# BAs (zinc blende): finding the shear strain between [001] and [110] that gives the wanted mean nearest-neighbour distance

For BAs (zinc blende), at which shear strain between [001] and [110] does the mean nearest-neighbour distance come to 2.0687 Å within 0.0010 Å? This is settled by TPSS calculations in VASP. Runs can only be done at 0, +1.12, +2.25 and +3.38 %. Nothing in between is available.

First run at 0 %: 2.0824 Å. Value too high on the first run, at the limit of the range. With only one side left to try, +2.25 % is the obvious next step. It returns 2.0683 Å. That is within the tolerance of the target, so the search stops here after two runs.